# A search of films with (100) faces for a given ionisation energy

Which of 8 films with (100) faces reaches an ionisation energy of 6.8 eV, within 0.1 eV? Candidates are calculated one after another with PBE+D3 in CP2K 2026.2.

The table lists the mean nearest-neighbour distance of every candidate, taken from earlier calculations.

| candidate | crystal structure | film | mean nearest-neighbour distance (Å) |
|---|---|---|---|
| Al2O3(100) | C2/m | 17.4 Å | 1.794 |
| LaCuSeO(100) | P4/nmm | 6.1 Å | 2.349 |
| SnO2(100) | rutile | 7.2 Å | 2.063 |
| CuBiTeO(100) | P4/nmm | 8.0 Å | 2.364 |
| AlNO4(100) | I-4 | 9.2 Å | 1.416 |
| BAsO4(100) | I-4 | 4.5 Å | 1.504 |
| Bi2SO2(100) | I4/mmm | 7.6 Å | 2.331 |
| Si2Ge3C(100) | Imm2 | 3.6 Å | 2.121 |

For films with (100) faces, earlier results link a larger mean nearest-neighbour distance to a lower ionisation energy in most cases. This trend guides which candidate comes next.

The search starts with Si2Ge3C(100): ionisation energy is 4.8 eV.

The result is below target. Next is Al2O3(100), with a smaller mean nearest-neighbour distance of 1.794 Å, giving 6.8 eV.

With this result inside the tolerance, this crystal is the answer. The search ends.